Matching a target maximum atomic spin moment of MnNi6Pt (Fm-3m) through adjustment of the share of Ni replaced by Co

Calculations with PBEsol in VASP are used to find the share of Ni replaced by Co at which the maximum atomic spin moment of MnNi6Pt (Fm-3m) matches 2.72 μB, with a tolerance of 0.04 μB. Runs were possible at 0, 33.3, 66.7, 83.3 and 100 % only, and the discussion below is confined to these settings.

The search begins at 83.3 %, where the result is 2.88 μB.

Because the value is too high and one run does not show which way to move, a second setting, 66.7 %, is tried. The result there is 3.01 μB.

Since the change went the wrong way, the setting is moved to the opposite side, to 100 %. The result there is 2.73 μB.

This is sufficiently close to the target value of 2.72 μB, and the search ends here.